# Candidates for a target shear modulus among crystals that contain bismuth

Candidates: 11 crystals that contain bismuth. The shear modulus of each is calculated in turn with PET-OMat-S in UPET until one reaches 17.4 GPa within 1.0 GPa. Candidate volumes per atom from earlier calculations are tabulated below.

```
candidate,structure,volume per atom (Å³)
Li2Mg2BiAs,Pmm2,20.45
YBi,rock salt,31.86
NbGaBi,Cc,22.10
Lu2BiSb,R-3m,29.35
Li4Ag2BiSb,P-4m2,19.23
MgSnBiP,I2_12_12_1,31.23
CoCuSnBi,P3m1,19.20
Ga4InBi5,R3m,35.15
GaBi3Br3,Pm-3m,33.36
Sr2GaBiO6,Fm-3m,13.74
Cu2SnBi,P-6m2,20.56
```

Among crystals that contain bismuth, volume per atom and shear modulus mostly move in opposite directions in earlier results: a larger volume per atom goes with a lower shear modulus. The search uses this.

First run: Sr2GaBiO6, giving 69.6 GPa. Since the value exceeds the target, Ga4InBi5 is chosen next for its larger volume per atom of 35.15 Å³. Result: 16.5 GPa. This is the crystal sought, and the search ends.